### Searching crystals that contain potassium for a wanted Young's modulus

Using MACE with MACE-MPA-0, we calculate the Young's modulus of 9 crystals that contain potassium one at a time until one comes within 2 GPa of 74 GPa. Earlier calculations give the formation energy of each candidate, as listed below.

| candidate | formation energy (eV/atom) |
|---|---|
| KZrTiBiO6 (Cm) | -2.6075 |
| K2FeCoSe4 (C2) | -0.6261 |
| K8TiPbO8 (P1) | -1.8009 |
| CsKTl2O2 (P-1) | -1.0334 |
| K2BaS2 (P-3m1) | -1.4264 |
| K2Pt4Se3S3 (Cm) | -0.6677 |
| KTlAg6Se4 (Cm) | -0.3102 |
| KLaZr2O6 (P4/mmm) | -3.2960 |
| K3Ba2NaSn2O8 (P1) | -1.8841 |

Earlier work on crystals that contain potassium suggests a helpful rule for them: where the formation energy is higher, the Young's modulus is mostly lower. This guides the choice. We begin with K2BaS2, whose Young's modulus comes out as 31 GPa. Since the result is below the target, the next candidate should have a lower formation energy. We pick K3Ba2NaSn2O8 (-1.8841 eV/atom), which gives 68 GPa. The value falls short, so we move to KZrTiBiO6, with a lower formation energy of -2.6075 eV/atom, and obtain 74 GPa. That settles it: this is the crystal the search set out to find.